**CdSe (zinc blende): setting the mean nearest-neighbour distance by biaxial strain in the (110) plane**

We look for the biaxial strain in the (110) plane that gives CdSe (zinc blende) a mean nearest-neighbour distance of 2.663 Å, to within 0.001 Å. Each run is an AM05 calculation in VASP. For this search, the available settings are 0, +0.8, +1.6 and +2.4 %. Values in between cannot be calculated.

We start at 0 %. The result is 2.648 Å. We know that stretching a crystal usually moves its atoms apart. The current value is too low. This points to +0.8 % as the next setting. The result is 2.653 Å. The linear estimate from the last two runs is +2.40 %. Nearest to that is +2.4 %, which gives 2.663 Å. Close enough. The target of 2.663 Å is reached, and the search ends after three runs.